This memo records a search for the pressure at which SrCd3F8 (Pm-3m) reaches a band gap of 3.528 eV, give or take 0.010 eV. All runs use PW91 in SIESTA 5.4.2. The settings open to me are 0, 2, 4, 6 and 8 GPa. Nothing in between can be run.

My first setting was 0 GPa, which gives 3.425 eV.

I began at one end of the available settings. The value was too low, so the only settings left to try were on one side, and I continued with 4 GPa. It gave 3.572 eV.

A straight line through the last two runs reaches the target at about 2.8 GPa. The nearest available setting is 2 GPa, which gives 3.499 eV.

Conclusion: no available setting gives 3.528 eV within tolerance. The results for 2 GPa and 4 GPa, which sit next to each other, fall on either side of it. 2 GPa comes closest with 3.499 eV. Interpolating linearly between the two, I expect the target at about 2.8 GPa.